For LaBiO3 (R3c), the aim is to find the strain along [0001] under uniaxial stress at which the volume per atom becomes 16.739 Å³, within 0.010 Å³. This was done with PBEsol, using VASP. I should say that runs are possible at -1, 0, +1 and +2 % and at nothing in between.

Starting at 0 %, the result was 16.638 Å³.

Up to now the value is too low. It is known that stretching a crystal usually gives it more volume. Following that, the search moves on to +1 %, where the result is 16.732 Å³.

This result is close enough to 16.739 Å³, so no further runs are needed. The search took two runs in total.